## Target work function for MnNi (CsCl type): scan of thickness of a film with (110) faces

Calculations with PBEsol in GPAW 26.7.0 determine the thickness of a film with (110) faces that brings the work function of MnNi (CsCl type) to 4.57 eV within 0.01 eV. The available settings are limited to 4.1, 6.1, 8.1 and 10.1 Å.

Run 1 at 8.1 Å: 4.72 eV.

Too high. One run does not show which way to go, so a second run at 4.1 Å: 4.57 eV. That matches 4.57 eV within tolerance, and the search stops here, after two runs.